The question is at which biaxial strain in the (100) plane the mean nearest-neighbour distance of YTaO4 (P2/c) reaches 1.982 Å, within 0.001 Å. Calculations with PET-MAD-S 1.6 in UPET 0.3.1 answer it. Only the settings 0, +1, +2 and +3 % are available for runs.

The search starts at 0 %. The value there is 1.973 Å.

The value so far is too low. It is known that stretching a crystal usually moves its atoms apart. The next setting is chosen on the side this points to. That setting is +2 %. It gives 1.978 Å.

A straight line through the last two runs reaches the target at about +3.6 %. The nearest available setting is +3 %. It gives 1.981 Å.

The result at +3 % is 1.981 Å. This satisfies the target of 1.982 Å. The search took three runs.